So here's the problem: for FePt3 (P4/mmm), what strain along [100] under uniaxial stress gives a density of 18.766 g/cm³, to within 0.004 g/cm³? We'll work it out with MEAM calculations in LAMMPS. Runs exist for -0.8, 0, +0.8 and +1.6 %. Those are the only settings we can pick from.

We start at +0.8 % and get 18.716 g/cm³. The current value is too low. It is known that stretching a crystal usually lowers its density. Following that, the next setting is 0 %, with a result of 18.743 g/cm³. A straight line through the last two results hits the target at roughly -0.68 %. The nearest setting to that is -0.8 %, which gives 18.767 g/cm³. This result is within the tolerance, which ends the search.